The question addressed was which of 14 crystals of 5 elements attains a shear modulus of 102.2 GPa, within 4.0 GPa. The shear modulus was calculated successively for single candidates, using PBEsol with the unnamed plane-wave code.

The volume per atom of each candidate is known from earlier calculations and is listed below.

<table>
<tr><th>candidate</th><th>volume per atom (Å³)</th></tr>
<tr><td>BaSrCa2Sb2O (Imm2)</td><td>28.862</td></tr>
<tr><td>Ba3SrNb2Al2O12 (I4mm)</td><td>12.499</td></tr>
<tr><td>Al2Ga2SbAs2P (Cm)</td><td>23.547</td></tr>
<tr><td>LaAg2BiSe2O2 (P4mm)</td><td>18.846</td></tr>
<tr><td>Ti2Al2RhIrRu2 (I4mm)</td><td>13.774</td></tr>
<tr><td>YAl6GaIn4N12 (P1)</td><td>12.604</td></tr>
<tr><td>BaTaAlPbO6 (F-43m)</td><td>12.249</td></tr>
<tr><td>Cu2HgSiSe2S2 (Fmm2)</td><td>20.358</td></tr>
<tr><td>KNaAlGaTe4 (I222)</td><td>29.450</td></tr>
<tr><td>GaCd2AgSe3S (Cm)</td><td>25.265</td></tr>
<tr><td>MgHf4ZnI2N6 (I4/mmm)</td><td>14.691</td></tr>
<tr><td>ZnAlGaSiAs4 (I-4)</td><td>22.020</td></tr>
<tr><td>Ac4AsPH4Br2 (C2/m)</td><td>21.700</td></tr>
<tr><td>ZrHfSiGeO8 (I-4)</td><td>10.037</td></tr>
</table>

Since, for crystals of 5 elements, a larger volume per atom has mostly been accompanied by a lower shear modulus in earlier results, candidates are chosen with this in view.

The search was started with BaSrCa2Sb2O. Its shear modulus was found to be 24.7 GPa. Since the last result was too low, a candidate with a smaller volume per atom was taken. For MgHf4ZnI2N6 (14.691 Å³), 61.6 GPa was obtained. The value falls short of the target. Accordingly, ZrHfSiGeO8, whose volume per atom is smaller at 10.037 Å³, was calculated next and yielded 98.2 GPa. This crystal is therefore the one that was sought, and the search is ended.